# Searching crystals of space group C2/m that contain tellurium for a given density

The density is to be 7.34 g/cm³, within 0.10 g/cm³, for one of 10 crystals of space group C2/m that contain tellurium. Candidates are calculated singly with PET-OMAD-S, using UPET.

For every candidate the mean atomic mass is known in advance:

| candidate | mean atomic mass (u) |
|---|---|
| Zn4TeSe2S | 72.4 |
| Mg5Te3Se2 | 66.2 |
| Cd4TeSe2S | 95.9 |
| Sb4Te3Se3 | 110.7 |
| BiSbTe4 | 140.2 |
| Pt2IrTe6 | 149.8 |
| Pb6Te5Se | 163.3 |
| Ge4TeSe2S | 76.0 |
| BiSbTe3 | 142.7 |
| K3LaY2Te6 | 100.0 |

Earlier results suggest that, for crystals of space group C2/m that contain tellurium, a higher mean atomic mass usually comes with a higher density, so we choose accordingly.

1. The calculation for Zn4TeSe2S, taken first, gives 6.34 g/cm³.
2. Too low, so Cd4TeSe2S is tried next, with its higher mean atomic mass of 95.9 u. Result: 6.96 g/cm³.
3. A linear estimate from the last two results gives a mean atomic mass of roughly 110.3 u. The closest remaining candidate is Sb4Te3Se3, at 110.7 u, which gives 6.28 g/cm³.
4. Against expectation, Sb4Te3Se3 moved away from the target. The mean atomic mass is therefore not decisive on its own. The search continues. Since the value falls short of the target, we choose a higher mean atomic mass: BiSbTe4 (140.2 u), which gives 7.41 g/cm³.

The result agrees with the target of 7.34 g/cm³ within the tolerance, so this is the crystal sought.